Which biaxial strain in its plane gives ZrS2 (single layer) the wanted mean nearest-neighbour distance

The question is at which biaxial strain in its plane the mean nearest-neighbour distance of ZrS2 (single layer) reaches 2.546 Å, within 0.003 Å. I answered it with GFN1-xTB calculations in tblite. The setup allows runs at -1.5, 0, +1.5 and +3 % and at no other settings.

Starting at +1.5 % gives 2.586 Å. The value so far is too high. Since stretching a crystal usually moves its atoms apart, the next run was 0 %, which gave 2.566 Å. Drawing a straight line through the last two results puts the target near -1.5 %. I ran the nearest setting, -1.5 %, and got 2.547 Å. That is within the tolerance of the target, so the search ends here.